Finding the right pressure for the lattice parameter b of VNCl (Cmmm)

This search looks for the pressure that gives VNCl (Cmmm) a lattice parameter b of 8.6923 Å, within 0.0100 Å. Each run is a calculation with PBE in the unnamed code. The calculations could be run only at 0, 2, 4 and 6 GPa.

The first run, at 0 GPa, gives 8.7674 Å. A known effect guides the next step: pressure usually shortens the lattice parameters. The value so far is too high. So the search moves to 2 GPa. That run gives 8.6878 Å. This meets the target closely enough, and the search ends. Between the runs, an interpolation puts exactly 8.6923 Å at about 1.89 GPa.